Calculations with PBEsol in Quantum ESPRESSO 7.5 are used to find the pressure at which the band gap of MgZnO2 (R3m) equals 1.45 eV within 0.01 eV. The available settings are 0, 2, 4, 6 and 8 GPa. No other setting can be run.

First, 0 GPa: the run gives 1.43 eV. The search began at the limit of the available settings, and the result there was too low. With only one direction left open, the next run took 4 GPa and returned 1.48 eV. The last two runs, joined by a straight line, point to about 1.6 GPa. At 2 GPa, the nearest available setting, the result is 1.45 eV. Since the result is within the tolerance, the search ends.